### LaPb3 (Cu3Au type): in-plane stress controlled by biaxial strain in the (001) plane

The in-plane stress of LaPb3 (Cu3Au type) is to be brought to −0.16 GPa, within 0.03 GPa, by varying the biaxial strain in the (001) plane. Each run is a PET-OMAD-S calculation in UPET 0.3.1. The accessible settings are limited to -2, -1, +1 and +2 %.

A first run at −2 % yields −0.40 GPa. The result so far is too low. As more stretching needs more tensile stress, the search moves to −1 %, which yields −0.17 GPa. The result is close enough to −0.16 GPa, and the search is complete after two runs.